Search over biaxial strain in the (0001) plane for a target band gap of SiO2 (P3_221)

At which biaxial strain in the (0001) plane does the band gap of SiO2 (P3_221) reach 7.543 eV, within 0.010 eV? Calculations with HSE06@PBE in GPAW 26.7.0 answer this. All calculations start from structures relaxed with PBEsol. The available settings are limited to 0, +1.2, +2.4 and +3.6 %.

The first run, at 0 %, gives 7.673 eV.

At the extreme setting of the first run, the value is too high. This leaves settings on one side only. The search moves to +2.4 %. It gives 7.538 eV.

This matches the target of 7.543 eV within the tolerance. The search stops here.